This section describes how I searched 10 crystals that contain copper for an elastic constant C13 of 87.18 GPa (within 4.00 GPa), computing the elastic constant C13 for each candidate in turn with SevenNet-l3i5 in SevenNet.

For reference, the candidates and their volume per atom, known from earlier calculations, are:

| candidate | structure | volume per atom (Å³) |
|---|---|---|
| Zr2CuPt | P4/mmm | 18.18 |
| CuSnO3 | R32 | 11.73 |
| Al3CuRh | P-3m1 | 15.45 |
| CoCu7 | P-6m2 | 11.76 |
| CoCu2 | I4/mmm | 11.61 |
| In3CuAu2 | P-3m1 | 22.02 |
| Al4CuAg | P4/mmm | 17.89 |
| NbCo3Cu3Ru | P-4m2 | 12.33 |
| NbCo3Cu3Os | P-4m2 | 12.42 |
| Mn2AlInCd2Cu2 | P4mm | 15.98 |

Among crystals that contain copper, a larger volume per atom has mostly gone with a lower elastic constant C13 in earlier results, and I chose candidates accordingly. The elastic constant C13 of Al4CuAg, the first candidate, is 71.39 GPa. Since the result falls short of the target, the next candidate has a smaller volume per atom. I took Al3CuRh (15.45 Å³) and obtained 89.61 GPa. With this result, the crystal meets the target value 87.18 GPa, and no further candidates were needed.